Control of the density of states near the Fermi level of La2Sb (I4/mmm) by biaxial strain in the (001) plane

This search seeks the biaxial strain in the (001) plane at which the density of states near the Fermi level of La2Sb (I4/mmm) equals 1.345 states/eV per atom within 0.005 states/eV per atom, computed with r2SCAN in VASP. The accessible settings are restricted to 0, +1.2, +2.4 and +3.6 %.

The first run, at 0 %, gives 1.250 states/eV per atom. The opening run at an extreme setting came out too low, which leaves settings on one side only. At +2.4 %, the value is 1.306 states/eV per atom. The last two results, joined by a straight line, meet the target near +4.1 %. At +3.6 %, the closest available setting, the value is 1.345 states/eV per atom. This is within tolerance, and the search ends.

Below, each run is listed in the order in which it was made.

| strain (%) | DOS within 0.2 eV of the Fermi level (states/eV per atom) |
|---|---|
| 0 | 1.250 |
| 2.4 | 1.306 |
| 3.6 | 1.345 |